This page records a search among 10 films with (100) faces for an electron affinity of 4.271 eV, within 0.080 eV. Each candidate is calculated in turn with PBE+D3 in VASP. The calculations were done on structures that had previously been relaxed with PBE. For reference, band gap is listed below for all candidates, taken from calculations made earlier.

```
candidate       crystal structure    film  band gap (eV)
GaCuS2(100)                Pmn2_1   5.7 Å          1.004
Mg2SnO4(100)                 Pbam   5.2 Å          1.996
SiO2(100)                P4_12_12   7.6 Å          5.457
AlGa2P3(100)                 Imm2  11.7 Å          1.247
Al2AsP(100)                 P-4m2  13.9 Å          0.901
SrI2(100)                    Pnma  18.9 Å          3.841
Al2InAs2P(100)               Imm2   8.2 Å          1.238
AlGaInAs3(100)               Imm2   8.3 Å          1.041
Na4AgCl5(100)                Immm   8.0 Å          2.528
Si2PbC3(100)                 Imm2   6.5 Å          0.313
```

The candidates were chosen with the help of a trend seen in earlier results for films with (100) faces: where the band gap is larger, the electron affinity is mostly smaller.

A first calculation for AlGaInAs3(100) yields 3.943 eV. Since the value is too low, a smaller band gap is looked for. Si2PbC3(100) (0.313 eV) is chosen and gives 4.734 eV. Fitting a straight line to the last two results gives a band gap of about 0.739 eV. So Al2AsP(100) is next, at 0.901 eV. Its result is 4.533 eV. The value lies above the target, and a candidate with a larger band gap is taken: GaCuS2(100) (1.004 eV), which gives 4.338 eV. The target of 4.271 eV is met within the tolerance, so this crystal is the one that was looked for.